### Adjustment of biaxial strain in the (0001) plane to meet a mean nearest-neighbour distance specification for CdS (wurtzite)

This memo reports a search for the biaxial strain in the (0001) plane at which CdS (wurtzite) has a mean nearest-neighbour distance of 2.5269 Å, to within 0.0001 Å. All runs use Stillinger-Weber in LAMMPS. Only the following settings can be checked: -1.2, 0, +1.2 and +2.4 %.

Starting at +2.4 % yields 2.5273 Å. The value so far is too high. Since stretching a crystal usually moves its atoms apart, the next run moves to 0 %, which gives 2.5266 Å. On a linear estimate the target lies at about +1.0 %. Running at the nearest available setting, +1.2 %, yields 2.5269 Å. That is within tolerance of the target, so the search stops here.